Setting the share of Ni replaced by Rh to obtain a target lattice parameter c for AlNi2Cu (Pmm2)

Using SIESTA 5.4.2 and PBEsol, we look for the share of Ni replaced by Rh at which the calculated lattice parameter c of AlNi2Cu (Pmm2) equals 5.085 Å, allowing a deviation of 0.010 Å. The set of possible settings is fixed: runs can be made at 0, 25, 50, 75 and 100 %, but not at any other value.

As a starting point we take 50 %, and the result is 5.155 Å. That is above the target, but one point is not enough to know in which direction to move. A second run at 0 % gives 5.041 Å.

Fitting a straight line through the last two runs, we expect the target at about 19 %, so the next run is at 25 %, the nearest possible setting. It gives 5.084 Å. That is close enough to the target of 5.085 Å, and the search stops after three runs.